Calculations with optB88-vdW in CP2K 2026.2, one candidate at a time, are to find which of 13 crystals of space group Fm-3m has a band gap of 5.47 eV within 0.20 eV. Already known for each candidate is the mean atomic mass, listed as follows.

| candidate | mean atomic mass (u) |
|---|---|
| Cs2AgBiCl6 | 79.5 |
| Cs2ScAgCl6 | 63.1 |
| W3Mo | 161.9 |
| Ta3Nb | 158.9 |
| KLaTi2O6 | 37.0 |
| BaSrTi2O6 | 41.7 |
| K2NaInF6 | 33.0 |
| Cs2SnBr6 | 96.0 |
| Cs2PtCl6 | 74.8 |
| Cs2NaYCl6 | 59.0 |
| Ca2ZrHfO6 | 44.6 |
| TaNb3 | 114.9 |
| Cs2LiYCl6 | 57.4 |

For crystals of space group Fm-3m, earlier results show that a higher mean atomic mass mostly goes with a smaller band gap, and this guides the choice.

1. The calculation for TaNb3, taken first, yields 0.00 eV.
2. Since the result is too low, K2NaInF6 is taken next, with its lower mean atomic mass of 33.0 u. It gives 5.35 eV.

With this value inside the tolerance, the search is complete after two runs.